# Strain along [010] under uniaxial stress required for a target band gap of Al5InP6 (Cm)

Calculations with PBE in VASP 6.6.1 determine the strain along [010] under uniaxial stress at which the band gap of Al5InP6 (Cm) comes to 1.58 eV, within 0.01 eV. Settings other than -3, -2, -1 and 0 % are not available.

The search begins at 0 %, giving 1.75 eV. The first run used an extreme setting and gave a value that is too high, which leaves settings on one side only. The next is −1 %, giving 1.66 eV. By a straight line through the last two results, the target lies at about −1.9 %. Run at the nearest setting, −2 %: 1.57 eV. The result is within the tolerance, so the search stops here, after three runs.